**Search among crystals of space group P-3m1 that contain sulfur for a target minimum optical phonon frequency**

The aim was to find which of 11 crystals of space group P-3m1 that contain sulfur had a minimum optical phonon frequency of 22 cm⁻¹, within 1 cm⁻¹. The minimum optical phonon frequency was calculated for one candidate at a time with PBE+D3(BJ) in GPAW.

For each candidate the bulk modulus was known from earlier calculations, as listed in the following table.

```
candidate  bulk modulus (GPa)
ZrSnS4                     39
GaInS2                     33
HfSnS4                     38
ZrHfS4                     40
HfTiS4                     43
In2SeS                     30
GeSeS                      40
TiSnS4                     42
GaInSeS                    31
PtSn2S6                    43
ReSeS                      54
```

Previous results for crystals of space group P-3m1 that contain sulfur indicated that the minimum optical phonon frequency mostly rose with the bulk modulus, those with a higher bulk modulus having a higher minimum optical phonon frequency. The search followed this.

1. The calculation for PtSn2S6, taken first, gave 29 cm⁻¹.
2. The value was above the target. A lower bulk modulus was needed, and GaInS2, at 33 GPa, gave 22 cm⁻¹.

This crystal met the target within the tolerance, so the search ended here.